### Crystals of space group P3m1: finding a match for a target density of states near the Fermi level

The question is which of 12 crystals of space group P3m1 reaches a density of states near the Fermi level of 0.45 states/eV per atom, give or take 0.02 states/eV per atom. Each candidate gets its own SCAN+rVV10 calculation in VASP. From earlier calculations we already know the volume per atom for every candidate. The table lists them.

| candidate | volume per atom (Å³) |
|---|---|
| InNiAuSn | 18.94 |
| NiAuSnSb | 19.28 |
| GeTe | 30.25 |
| Si3Ge3SnC | 19.67 |
| TaSi3Ge3C | 18.38 |
| NiAuPdSn | 17.56 |
| AlPbP | 25.37 |
| Si3Ge3PbC | 20.28 |
| ZrSi3Ge3C | 19.58 |
| GaInSbAs | 28.35 |
| HfCuN2 | 11.49 |
| GaInSbP | 26.96 |

Here's a helpful pattern: among crystals of space group P3m1, the volume per atom and the density of states near the Fermi level tend to move in opposite directions. A larger volume per atom mostly means a lower density of states near the Fermi level. We begin with AlPbP and get a density of states near the Fermi level of 0.42 states/eV per atom. Too low. Next is Si3Ge3SnC, whose volume per atom is smaller at 19.67 Å³, and it gives 0.04 states/eV per atom. So Si3Ge3SnC took us further from the target, even though volume per atom said otherwise. Volume per atom is only a rough guide, and the search continues. Since the result is below the target, we pick HfCuN2 with its smaller volume per atom of 11.49 Å³. That gives 0.86 states/eV per atom. A linear estimate from the last two runs points to a volume per atom of around 15.58 Å³. So next is NiAuPdSn, at 17.56 Å³, and the result is 0.47 states/eV per atom. This one meets the target of 0.45 states/eV per atom within the tolerance, which makes it the crystal we were after.